## Screening crystals of space group Cmmm for a chosen degree of spin polarisation near the Fermi level

A degree of spin polarisation near the Fermi level of 82 %, within 3 %, is sought among 11 crystals of space group Cmmm, calculating the candidates one by one with PBEsol in the unnamed plane-wave code. Earlier calculations give the mean nearest-neighbour distance of each candidate, as listed in the table below.

| candidate | mean nearest-neighbour distance (Å) |
|---|---|
| AlFe2B2 | 1.99 |
| Cr5Fe | 2.42 |
| Fe7Ni | 2.42 |
| BaNi3O4 | 1.97 |
| TiVO4 | 1.92 |
| VAsF | 2.15 |
| ZnCu3O4 | 2.04 |
| CoW7 | 2.68 |
| TaVO4 | 1.98 |
| Co3Ir | 2.52 |
| Al5Co2Pt3 | 2.51 |

Since earlier results for crystals of space group Cmmm mostly pair a larger mean nearest-neighbour distance with a lower degree of spin polarisation near the Fermi level, the search is steered accordingly.

1. For TiVO4, the first candidate, the degree of spin polarisation near the Fermi level comes out as 97 %.
2. Since the result is too high, ZnCu3O4 is taken next, with its larger mean nearest-neighbour distance of 2.04 Å. It gives 25 %.
3. A linear estimate from the last two results places the target near a mean nearest-neighbour distance of 1.94 Å. The closest remaining candidate is BaNi3O4 (1.97 Å), which gives 53 %.

The search ends here. Its guiding rule and the values found so far require a mean nearest-neighbour distance between 1.92 Å and 1.97 Å, a range that none of the untried candidates occupies. The closest value, 97 %, was found for TiVO4.